## Searching crystals that contain cadmium for a given transverse speed of sound

The task is to pick, from 14 crystals that contain cadmium, a crystal whose transverse speed of sound is 1.632 km/s, within 0.070 km/s. The transverse speed of sound is computed with PET-OMAD-S in UPET 0.3.1, one candidate after another.

Here is the mean nearest-neighbour distance for each candidate, taken from earlier calculations:

```
candidate     structure  mean nearest-neighbour distance (Å)
Cd5Se4S           I-4m2                               2.6034
MgCdO2           P4/mmm                               2.2575
Cd2SiGeN4          P2_1                               1.8981
Zn3Cd2SeS4          R3m                               2.3673
Cd2HgSe3           P3m1                               2.6379
CdSnP2            I-42d                               2.5273
Zn3CdS4           P-43m                               2.3534
CaCdO2           P4/mmm                               2.3551
CdSnAs2           I-42d                               2.6277
MgAl2In2CdS8       Imm2                               2.4591
Cd4Te2SeS            Pm                               2.6254
CdCu2SnTeSe3       Amm2                               2.4707
Zn2Cd3Se2S3          Cm                               2.4270
Zn7CdTe8            R3m                               2.6382
```

Earlier results show that, for crystals that contain cadmium, those with a larger mean nearest-neighbour distance mostly have a lower transverse speed of sound. The choice of candidates follows this.

For the first calculation I took Cd2HgSe3. The result is 1.479 km/s.

Since the result is too low, I moved to a crystal with a smaller mean nearest-neighbour distance, namely Cd5Se4S (2.6034 Å), which gives 1.648 km/s.

So this is the one, and the search ends after two runs.